**Screen of crystals that contain hafnium by maximum zone-centre phonon frequency without LO shift**

This section looks for a crystal among 12 crystals that contain hafnium whose maximum zone-centre phonon frequency without LO shift is 325.96 cm⁻¹, within 20.00 cm⁻¹. Candidates are calculated one after another with PET-MAD-S 1.6 in UPET.

For each candidate, the bulk modulus is already known from earlier calculations:

```
candidate          bulk modulus (GPa)
HfTiCN (P3m1)                     235
HfVSi2 (P2_1/m)                   160
Hf2Pt2SeS7 (Cm)                    44
HfTiNb2N4 (P2/m)                  247
ZrHfTiN3 (Imm2)                   224
ZrHfN2 (R3m)                      183
HfNbAl6 (C2/m)                    116
HfNbN2 (Pmm2)                     263
ZrHf2AsC (R3m)                    123
Hf6C5 (C2/m)                      183
Rb2CaHfSe4 (C2/m)                  40
Hf3Ge3N8 (Imm2)                   182
```

The choice of candidates follows a pattern seen in earlier results for crystals that contain hafnium: a higher bulk modulus mostly comes with a higher maximum zone-centre phonon frequency without LO shift.

A first calculation for Hf6C5 yields a maximum zone-centre phonon frequency without LO shift of 658.71 cm⁻¹. The result exceeds the target. Moving to a lower bulk modulus, the next candidate is Hf2Pt2SeS7 (44 GPa), which gives 336.39 cm⁻¹. The target of 325.96 cm⁻¹ is met by Hf2Pt2SeS7, at 336.39 cm⁻¹, and the search ends after two runs.